## Finding a crystal with a wanted density among crystals of space group Pm-3n

Among 11 crystals of space group Pm-3n, we want one with a density of 6.1 g/cm³, accepting a deviation of up to 0.7 g/cm³. The candidates are run one by one with r2SCAN in VASP.

The following table lists the mean atomic mass of each candidate, known before the search.

```
candidate  mean atomic mass (u)
Os                       190.23
Ir                       192.22
Ba                       137.33
Tl                       204.38
Zr                        91.22
Nb3Pb                    121.48
Sr                        87.62
Sn                       118.71
Nb3Sn                     99.36
Ge                        72.63
In                       114.82
```

Within crystals of space group Pm-3n, earlier results link a higher mean atomic mass to a higher density in most cases. This relation shapes the choice of candidates.

1. A first run for Ir yields 21.4 g/cm³.
2. The result is above the target, which points to a crystal with a lower mean atomic mass. Next is Sr (87.62 u), giving 2.6 g/cm³.
3. A linear estimate from the two most recent results gives a mean atomic mass of about 107.09 u. The nearest remaining crystal is In, with 114.82 u, and it gives 7.0 g/cm³.
4. The target lies lower, so we went to a crystal with a lower mean atomic mass: Nb3Sn, at 99.36 u, which gives 8.8 g/cm³.
5. This is a step away from the target. Nb3Sn does not follow the rule of thumb, so the mean atomic mass cannot be the whole story. Since the value is too high, we picked Zr, which has a lower mean atomic mass of 91.22 u. The result is 6.5 g/cm³.

That matches the target of 6.1 g/cm³ within the tolerance, and the search ends after five runs.